Looking through crystals of space group I-4 for a given formation energy

Our task is to find, among 12 crystals of space group I-4, a crystal with a formation energy of −3.35 eV/atom, within 0.10 eV/atom. Each candidate gets its own PBEsol calculation in GPAW. Here is the volume per atom for each candidate, taken from earlier calculations.

| candidate | volume per atom (Å³) |
|---|---|
| YV2BiO8 | 12.1 |
| BaZrHfSnO6 | 14.0 |
| Ga4InAs5 | 23.9 |
| BaSrZrTiO6 | 13.2 |
| SiGeO4 | 15.4 |
| ZrGeSn2O8 | 10.9 |
| MgAg2GeTe4 | 30.9 |
| MgAg2GeSe4 | 25.2 |
| MgZnHg2Te4 | 32.4 |
| MgAg2GeS4 | 21.8 |
| MgCu2SnTe4 | 29.2 |
| MgHgSn2As4 | 27.8 |

Among crystals of space group I-4, a larger volume per atom mostly goes with a higher formation energy, judging by earlier results. That guides our choice here.

1. Our first calculation, for MgZnHg2Te4, gives a formation energy of −0.38 eV/atom.
2. The result is above the target, so we go for a smaller volume per atom. With BaSrZrTiO6, at 13.2 Å³, we get −3.28 eV/atom.

So this is the crystal we are looking for, and we stop after two runs.